# A search among crystals of four elements for a chosen elastic constant C11

Goal: an elastic constant C11 of 57 GPa, to within 8 GPa. The candidates are 10 crystals of four elements. PBEsol calculations in CP2K are run for one at a time.

The formation energy of every candidate is known from earlier calculations. Here they are.

```
candidate	structure	formation energy (eV/atom)
Cd3TeSeS	P3m1	-0.4762
AlCd2AuSe4	I-42m	-0.4950
BaTaNO2	P4/mmm	-2.5152
K2SrC2O6	R-3m	-2.0201
TaNbPC	P-6m2	-0.1200
Sr2TiPbO6	P4/mmm	-2.3796
Ca3La3CdPb	R-3m	-0.2105
AlInBiP	R3m	-0.0681
AlCd2AgSe4	I-42m	-0.5649
BaTaAsO2	P4/mmm	-1.8861
```

We can use a trend here. Earlier results for crystals of four elements show that the elastic constant C11 is mostly lower where the formation energy is higher. This points to the next candidate.

Candidate one is BaTaAsO2. Its calculated elastic constant C11 is 255 GPa. That is too high. So a crystal with a higher formation energy comes next: Ca3La3CdPb, whose formation energy is −0.2105 eV/atom. It gives 53 GPa. The result matches 57 GPa within the tolerance. The search among the crystals stops here.